Here's a search through 10 crystals that contain bromine for a minimum direct gap of 3.6 eV (tolerance 0.1 eV). Each minimum direct gap is a WC calculation in GPAW, done one candidate at a time. The crystal structures were relaxed beforehand with a different method, PBEsol.

Here are the candidates with their known mean atomic mass:

| candidate | mean atomic mass (u) |
|---|---|
| KBrO3 (R3m) | 33.4 |
| Cs3RbIBrCl2 (P4/mmm) | 95.2 |
| CsPbBr3 (I4/mcm) | 116.0 |
| HgPbAsBr (R3m) | 140.7 |
| NaZnHBr2 (Pmmm) | 49.8 |
| K2HBrO (P2_1/m) | 35.0 |
| CsBrF6 (R-3) | 40.9 |
| CsPbBr3 (cubic perovskite) | 116.0 |
| CsPbBr3 (Amm2) | 116.0 |
| K2BrCl (C2/m) | 48.4 |

Earlier results for crystals that contain bromine show that a higher mean atomic mass mostly goes with a smaller minimum direct gap, so that's a useful guide for picking the next candidate.

1. First up: NaZnHBr2, with a minimum direct gap of 2.3 eV.
2. Too low means going to a lower mean atomic mass. For KBrO3 (mean atomic mass 33.4 u) the result is 3.6 eV.

It's within the tolerance, so this is the one. Total: two runs.